Adjustment of the biaxial strain in the (001) plane for a chosen in-plane stress of MnCdTe2 (Cm)

I searched for the biaxial strain in the (001) plane at which the calculated in-plane stress of MnCdTe2 (Cm) equals 1.099 GPa within 0.100 GPa. All runs used SevenNet-0 in SevenNet 0.13.0. I could run the calculations only at the following settings: -2, -1, +1 and +2 %.

A first run at +1 % resulted in 0.514 GPa. It is known that more stretching needs more tensile stress. Because the current value was too low, this pointed to +2 % as the next setting, and the run there gave 1.070 GPa. This is within the tolerance, so the search ended there after two runs.